# Finding the share of Ni replaced by Co for a target lattice parameter c in Ni3Sn2S2 (R-3m)

The goal is the share of Ni replaced by Co at which Ni3Sn2S2 (R-3m) has a lattice parameter c of 12.9789 Å, to within 0.0030 Å. Runs use PBEsol in VASP. Runs are only possible at the settings 0, 33.3, 66.7 and 100 %.

A first run at 66.7 % yields 12.9970 Å. The result lies above the target. To find the direction, a second run at 33.3 % follows, giving 13.0352 Å. This step increased the distance to the target, so we try 100 % instead and get 12.9794 Å. The result lies within the tolerance, and the search ends after three runs.